### Selecting from crystals that contain lithium by bulk modulus

The question is which of 10 crystals that contain lithium reaches a bulk modulus of 124.3 GPa, with a tolerance of 4.0 GPa. Candidates are calculated individually with PBEsol in VASP.

The volume per atom of each candidate is known from earlier calculations and is listed below.

```
candidate	structure	volume per atom (Å³)
Li2MgGa	P6_3/mmc	18.715
Li2MgAg	P4/mmm	17.350
LiAlO2	P4/mmm	7.516
LiCdSb	P6_3mc	23.578
Li3VO4	I-42m	10.520
Li4ZrTiO6	C2	9.239
BaSrLi2P2	Imm2	23.172
LiAl3As2Se2	P-4m2	22.887
KLiI2	P4/mmm	35.824
SrLiGaP2	I-4m2	19.229
```

The candidates are crystals that contain lithium. For such crystals that contain lithium, earlier results link a larger volume per atom with a lower bulk modulus in most cases. The choice relies on this link.

The first candidate is BaSrLi2P2, with a bulk modulus of 44.9 GPa. Since the value is below the target, a crystal with a smaller volume per atom is chosen next. This is Li3VO4 (10.520 Å³), which gives 68.6 GPa. The result is too low, so the next candidate has a smaller volume per atom: LiAlO2, at 7.516 Å³. It gives 198.5 GPa. Joining the two most recent results by a straight line indicates a volume per atom of about 9.232 Å³. Among those left, Li4ZrTiO6 (9.239 Å³) lies nearest and gives 122.1 GPa. This crystal is the one that was looked for, and the search ends here.